The aim is to find the share of Al replaced by Ga that brings the lattice parameter a of AlN (wurtzite) to 3.22 Å within 0.01 Å. We calculate this with PET-OMat-S in UPET. We compute this quantity only at 0, 25, 50, 75 and 100 %.

A first calculation at 0 % gives 3.13 Å.

Because the first run sits at an extreme setting and its value falls short of the target, every remaining candidate lies on one side. The next run uses 25 % and yields 3.15 Å.

Since the step points in the right direction but is too small, the next run is at 75 %. It yields 3.20 Å.

Drawing a straight line through the two latest results places the target at about 95 %. At the nearest setting, 100 %, we find 3.22 Å.

This result lies within the tolerance, and the search ends.